The question addressed here is what share of Cd replaced by Mg gives CdS (zinc blende) a mean nearest-neighbour distance of 2.53 Å, within 0.01 Å. It is answered by a sequence of PBEsol calculations in VASP 6.6.1. Calculations are available only at the following settings: 0, 25, 50, 75 and 100 %.

The first run, at 50 %, gives 2.47 Å.

The result lies below the target. To establish the direction of the trend, a second run is performed at 100 %, with the result 2.45 Å.

The direction of the last step was wrong. A run on the opposite side, at 25 %, gives 2.48 Å.

The change went the right way but fell short of the target. The setting is therefore moved further, to 0 %, where the result is 2.53 Å.

The result is within the tolerance, so no further run is needed. In total, four runs were made.